**Determination of the share of Nb replaced by Ta at which Nb3W3C5 (Cm) attains a given density**

For Nb3W3C5 (Cm), the density depends on the share of Nb replaced by Ta. The aim is to find the setting that gives 15.19 g/cm³ within a tolerance of 0.20 g/cm³, and r2SCAN calculations in VASP are used for this. Only a limited set of settings is available for the calculations, namely 0, 33.3, 66.7 and 100 %.

First, the calculation is carried out at 66.7 %. The result is 13.88 g/cm³. As the result lies too low and one run gives no direction, a second calculation is carried out at 0 %. It yields 11.51 g/cm³. A step in the opposite direction is required, and so 100 % is chosen. It yields 15.29 g/cm³. The result agrees with the target within the tolerance, so the search is stopped after three runs. From interpolation between the runs, the setting for exactly 15.19 g/cm³ is estimated to be about 97.6 %.

The runs are collected in the following table, in the order in which they were made.

| share replaced (%) | density (g/cm³) |
|---|---|
| 66.7 | 13.88 |
| 0 | 11.51 |
| 100 | 15.29 |